We want the mean nearest-neighbour distance of InN (wurtzite) to come to 2.1357 Å, within 0.0030 Å, by changing the thickness of a film with (11-20) faces. Calculations with PBE in GPAW 26.7.0 show when it does. The choice is limited to 3.6, 5.4, 7.2 and 9 Å, the only settings at which runs can be made.

At 3.6 Å, the first result is 2.0693 Å. The first result, taken at an end of the range, was too low. That leaves settings on one side only, so we go on with 5.4 Å, which yields 2.1102 Å.

The step helped but was too short. Continuing to 9 Å gives 2.1350 Å. That is close enough to 2.1357 Å, so we stop.